Calculations with PBEsol in VASP are used to find out which biaxial strain in the (001) plane brings the mean nearest-neighbour distance of HgSn2Pb2Te5 (P4mm) to 3.0806 Å, to within 0.0010 Å. Calculations can only be carried out at the following settings: -1, 0, +1 and +2 %.

A first run is made at +1 %, and it gives 3.0730 Å. Because stretching a crystal usually moves its atoms apart, and the value at this point is too low, it makes sense to move to +2 %. This run gave 3.0806 Å. The run at +2 % gives 3.0806 Å, which is close enough to 3.0806 Å. This took two runs.